Setting the density of CaF2 (fluorite) through the share of Ca replaced by Mg

Calculations with PBE, carried out in VASP, are used to find the share of Ca replaced by Mg at which CaF2 (fluorite) has a density of 3.197 g/cm³, to within 0.010 g/cm³. At settings other than 0, 25, 50, 75 and 100 %, no runs could be done.

The search begins at 0 %, where the result is 3.090 g/cm³.

The first run was made at one end of the available range of settings, and its value was too low. Only settings on one side therefore remain, and the next run, at 25 %, gives 3.140 g/cm³.

A straight line through the last two runs reaches the target at about 53 %. The nearest available setting is 50 %, which gives 3.196 g/cm³.

This lies within the tolerance, and the search ends after three runs.